A search was made for the pressure that brought the minimum optical phonon frequency of Ni3Pd (Fm-3m) to 228.8 cm⁻¹, within 2.0 cm⁻¹, using calculations with MEAM in LAMMPS. No settings other than 0, 2, 4 and 8 GPa could be used for the runs.

A first calculation was carried out at 0 GPa and gave 212.7 cm⁻¹. Because the opening run sat at an extreme of the range and its result fell short of the target, the search continued from the one side left open. Setting 2 GPa was tried next and yielded 218.6 cm⁻¹.

Drawing a straight line through the two most recent results gave an estimate of about 5.5 GPa. At 4 GPa, the nearest setting available, the value was 224.1 cm⁻¹. The direction of the last step was correct, but the target had not yet been reached. A run at 8 GPa gave 234.6 cm⁻¹. The search ended without a setting inside the tolerance. Results at the adjacent settings 4 GPa and 8 GPa bracketed the target of 228.8 cm⁻¹, with 4 GPa the closer at 224.1 cm⁻¹. Interpolating linearly, the target would have been reached at roughly 5.8 GPa.